Sought among 16 crystals of four elements: a density of 5.569 g/cm³, within 0.100 g/cm³. Candidates are calculated one at a time with LDA in CP2K.

Mean atomic mass, already known, for each candidate:

| candidate | structure | mean atomic mass (u) |
|---|---|---|
| SiGePbC | P3m1 | 80.0 |
| AlGaIn2P4 | Pm | 56.3 |
| Al3InBAs5 | R3m | 58.1 |
| AlCdBiTe | R3m | 119.0 |
| PbSbAsO6 | P-31c | 55.5 |
| Si3Ge6Sn2Pb | Cm | 80.4 |
| Ag2BiAsO6 | R3 | 59.6 |
| AlGa4In3Sb8 | Pm | 101.5 |
| RbKGe2O3 | R-3m | 45.4 |
| Sb4Te4SeS | P2/m | 110.8 |
| ZnInCuSe3 | Cm | 80.1 |
| GeBi2Te2Se2 | Imm2 | 129.1 |
| Ca2Mg2OF6 | Pmmn | 23.5 |
| Cs2Ga2Br3Cl3 | Fmm2 | 75.1 |
| In3TlBi2Sb2 | Cm | 151.3 |
| ZnCd4Se2S3 | Imm2 | 76.9 |

In earlier results for crystals of four elements, mean atomic masses and densities mostly rise together: a higher mean atomic mass usually means a higher density. This guides the choice. Starting with AlCdBiTe: density 6.173 g/cm³. The value is above the target, so the next candidate has a lower mean atomic mass. This is AlGa4In3Sb8 (101.5 u), which gives 5.611 g/cm³. Match found after two runs: this crystal meets 5.569 g/cm³ within tolerance.